### Adjusting pressure to reach a chosen mean nearest-neighbour distance for Ta3NbCN3 (Cm)

This search looks for the pressure giving Ta3NbCN3 (Cm) a mean nearest-neighbour distance of 1.984 Å, with a tolerance of 0.001 Å. Each run is an r2SCAN calculation in VASP. For reference, the available settings are 0, 3, 6 and 12 GPa, and no others.

The first run, at 0 GPa, gives 2.010 Å. Because pressure usually brings the atoms closer together, and the current value is too high, 3 GPa is the setting to try next. It gives 2.003 Å. The last two runs, joined by a straight line, point to roughly 11.1 GPa. Running at 12 GPa, the nearest available, gives 1.984 Å. Inside the tolerance, so no further runs are needed. Three runs in all.